## Finding a crystal of the desired ionisation energy among films with (11-20) faces

Calculations with r2SCAN+D3(BJ)-ATM in the unnamed code were made one candidate at a time to find which of 8 films with (11-20) faces had an ionisation energy of 6.110 eV, with a tolerance of 0.060 eV. The atomic positions and cells had been relaxed with r2SCAN before the present calculations were made.

For each candidate, the band gap was available from previous calculations, as the table shows.

```
candidate           crystal structure   film  band gap (eV)
AlGa2AsP2(11-20)                 P3m1  7.9 Å            1.5
TiO2(11-20)                    P6_222  9.5 Å            3.4
AlGa4As5(11-20)                   R3m  8.0 Å            1.3
Cd3Hg2Se2S3(11-20)                R3m  6.4 Å            1.5
Zn4SeS3(11-20)                   P3m1  9.6 Å            2.9
GaInS3(11-20)                     R3c  9.5 Å            1.5
LiNbO2(11-20)                P6_3/mmc  7.2 Å            0.5
ZnCdSe2(11-20)                   P3m1  6.2 Å            2.4
```

For films with (11-20) faces, earlier work had found that the ionisation energy tended to be higher when the band gap was larger. This served as a guide in choosing candidates.

The search began with AlGa4As5(11-20), which gave 5.306 eV. As the value was below the target, AlGa2AsP2(11-20) was calculated next, having a larger band gap, 1.5 eV. It gave 5.606 eV. The result fell short of the target, and a candidate with a larger band gap was chosen, ZnCdSe2(11-20) at 2.4 eV. This gave 6.094 eV. With this, the crystal in question had been found, and the search concluded.